# Using the pressure to reach a target lattice parameter a for TaNbN2 (C2/m)

Suppose we need the lattice parameter a of TaNbN2 (C2/m) to be 10.3443 Å, to within 0.0070 Å. At which pressure does that happen? Calculations with PBE in GPAW can tell us. Before you choose, check which settings are available. The calculations exist only for 0, 1.5, 3 and 6 GPa.

Our first try is at 0 GPa, and it gives 10.3816 Å.

So far the value is too high. Since pressure usually shortens the lattice parameters, the next setting should lie on the side this points to, so we try 1.5 GPa. It gives 10.3738 Å.

Next, we draw a straight line through the last two points. It meets the target near 7.2 GPa, so we run at 6 GPa, the closest setting, and get 10.3215 Å.

A straight line through the last two runs reaches the target at about 4.0 GPa. The nearest available setting is 3 GPa, which gives 10.3578 Å.

The search ends without a match. The target of 10.3443 Å lies between the results for 3 GPa and 6 GPa, which are neighbouring settings, but neither result is within the tolerance. The closer one is 3 GPa, with 10.3578 Å. A straight line between the two results reaches the target at about 4.1 GPa.